The aim is to identify, among 15 crystals of space group Imm2, a crystal whose effective hole mass is 0.5 mₑ within 0.1 mₑ. Candidates are calculated sequentially with r2SCAN, using the unnamed code.

Earlier calculations give the following values of minimum direct gap for the candidates.

```
candidate,minimum direct gap (eV)
Ga5As4P,1.2
Ga2In3P5,1.3
Ga2BP3,1.4
K4ZrCO6,3.9
Ga5SbAs4,0.5
YScAl2O6,4.4
ZnSiO3,3.3
LuYSc2O6,4.0
Ga5As2P3,1.7
YSc3InN5,1.1
Zn4BeTe2Se3,1.8
Cd4HgTe4Se,0.6
AlGa2N3,3.0
TiSiGeSnO8,2.4
Mg2Zn2CdS5,2.7
```

Among crystals of space group Imm2, a larger minimum direct gap has in earlier results mostly gone with a larger effective hole mass, and the choice is made accordingly.

The first calculation, for TiSiGeSnO8, gives 1.6 mₑ. This is above the target, so a crystal with a smaller minimum direct gap is taken next: YSc3InN5, with a minimum direct gap of 1.1 eV. It gives 0.5 mₑ. The result agrees with the target of 0.5 mₑ within the tolerance, and this crystal is therefore the one that was sought.